### Search for the biaxial strain in the (001) plane that gives NbVN2 (Pmm2) a target volume per atom

At which biaxial strain in the (001) plane does NbVN2 (Pmm2) have a volume per atom of 9.95 Å³? A deviation of up to 0.02 Å³ is accepted. The search uses SevenNet-l3i5 calculations run in SevenNet 0.13.0. The set of accessible settings is limited to -0.8, 0, +0.8 and +1.6 %.

A first run at 0 % gives 10.00 Å³. Status: the value is too high. Known relation: stretching a crystal usually gives it more volume. Next setting: −0.8 %. Result: 9.91 Å³. The search ends without a match. The target, 9.95 Å³, falls between the results for −0.8 % and 0 %. These two settings are adjacent. Neither lies within the tolerance. The best result is 9.91 Å³, obtained with −0.8 %. Interpolating linearly gives about −0.44 %.